Target: a minimum direct gap of 2.28 eV within 0.10 eV, among 12 films that contain silicon. Each candidate is calculated in turn with PBE in VASP.

Earlier calculations give the following values of mean nearest-neighbour distance for the candidates:

```
candidate        crystal structure                     film  mean nearest-neighbour distance (Å)
ZrSiO4(110)               I4_1/amd                    7.1 Å                                1.734
Si7Te2S12(110)                   –  14 Å, Te at the surface                                2.162
MgSiO3(001)                   C2/m                   22.2 Å                                1.708
TiSiO4(100)                   Cmmm                   15.7 Å                                1.807
SiSe2(110)                   I-42d                    8.0 Å                                2.230
SrCaSi(100)                   Pnma                    8.1 Å                                3.117
LaTaSi2O8(100)               I-4m2                    3.5 Å                                1.734
MgSiN2(100)                 Pna2_1                    5.3 Å                                1.750
SiO2(100)                 I4_1/amd                    5.3 Å                                1.694
Lu2Si2O7(110)                 C2/m                   16.0 Å                                1.744
Mg4SiGe(11-20)                R-3m                    4.5 Å                                2.697
CaAl2Si2(11-20)              P-3m1                    8.3 Å                                2.583
```

The choice is guided by earlier results for films that contain silicon: where the mean nearest-neighbour distance is larger, the minimum direct gap is mostly smaller.

The search starts with MgSiO3(001), whose minimum direct gap comes out as 2.68 eV.

Too high. Next is TiSiO4(100), whose mean nearest-neighbour distance is larger at 1.807 Å, giving 0.91 eV.

This is too low, so a crystal with a smaller mean nearest-neighbour distance comes next: ZrSiO4(110), with 1.734 Å. It gives 4.21 eV.

Since the value is too high, the search moves to a larger mean nearest-neighbour distance: MgSiN2(100) (1.750 Å), giving 2.33 eV.

This crystal meets the target 2.28 eV within the tolerance and ends the search after four runs.